**Finding a target elastic constant C11 among crystals that contain fluorine**

This entry follows a search among 10 crystals that contain fluorine for an elastic constant C11 of 122.89 GPa, to within 3.00 GPa. Each candidate was calculated in turn with PW91 in SIESTA. The mean nearest-neighbour distance of each candidate is known from earlier calculations and listed below.

| candidate | structure | mean nearest-neighbour distance (Å) |
|---|---|---|
| RbF | rock salt | 2.8574 |
| ScH2F | P4/mmm | 1.9636 |
| CsF | rock salt | 3.0276 |
| LiZnAlF6 | P312 | 1.8857 |
| CsCaF3 | cubic perovskite | 2.4717 |
| CsHgF3 | cubic perovskite | 2.5153 |
| GaH2F | P4/mmm | 1.7986 |
| KF | rock salt | 2.7018 |
| InH2F | P4/mmm | 1.9729 |
| Cs2NaInF6 | Fm-3m | 2.3689 |

Earlier results for crystals that contain fluorine show that those with a larger mean nearest-neighbour distance mostly have a lower elastic constant C11. This guides the choice of the next candidate.

First in line is CsF. Its elastic constant C11 is 45.26 GPa. That is too low, so a crystal with a smaller mean nearest-neighbour distance comes next: InH2F, with a mean nearest-neighbour distance of 1.9729 Å. It gives 112.05 GPa. Drawing a straight line through the two most recent results gives a mean nearest-neighbour distance of roughly 1.8017 Å. Among those left, GaH2F (1.7986 Å) is nearest, and its result is 137.82 GPa. The last two results, joined by a straight line, suggest a mean nearest-neighbour distance of about 1.8996 Å. The nearest candidate still available is LiZnAlF6 at 1.8857 Å. It gives 139.37 GPa. With LiZnAlF6 the value went the wrong way, contrary to the rule of thumb. Clearly the mean nearest-neighbour distance does not decide everything, and the search goes on. Since the value is too high, the next candidate should have a larger mean nearest-neighbour distance. That is ScH2F, at 1.9636 Å, and it yields 121.71 GPa. The search is finished: this is the crystal that was sought, found after five runs.